The aim is to find, among 10 crystals of space group Fm-3m that contain oxygen, a crystal whose lattice parameter a is 7.321 Å within 0.030 Å. We calculate one candidate after another, using PBEsol in VASP 6.6.1.

The table below lists the known mean atomic mass of each candidate.

\begin{tabular}{lr}
\hline
candidate & mean atomic mass (u) \\
\hline
KLaTa2O6 & 64 \\
SrZrRu2O6 & 48 \\
Sr6SnO8 & 51 \\
HfRuSn2O6 & 61 \\
Ba2TiMoO6 & 51 \\
Ca2SiGeO6 & 28 \\
Sr2HfTiO6 & 50 \\
ZrHfSn2O6 & 60 \\
LaTaPb2O6 & 83 \\
HfTiSn2O6 & 56 \\
\hline
\end{tabular}

Within crystals of space group Fm-3m that contain oxygen, earlier results show the mean atomic masses and lattice parameters a mostly rising together, with a higher mean atomic mass usually meaning a larger lattice parameter a. This is what guides our choice.

LaTaPb2O6 goes first, with a lattice parameter a of 8.580 Å. That is too high, so next comes a crystal with a lower mean atomic mass: ZrHfSn2O6, whose mean atomic mass is 60 u. It gives 8.225 Å. Too high, so we move to a lower mean atomic mass and try Sr2HfTiO6 (50 u). Its result is 7.988 Å. The result is above the target, so we pick a crystal with a lower mean atomic mass. Ca2SiGeO6, at 28 u, gives 7.312 Å. This is the crystal we were looking for, and the search ends here.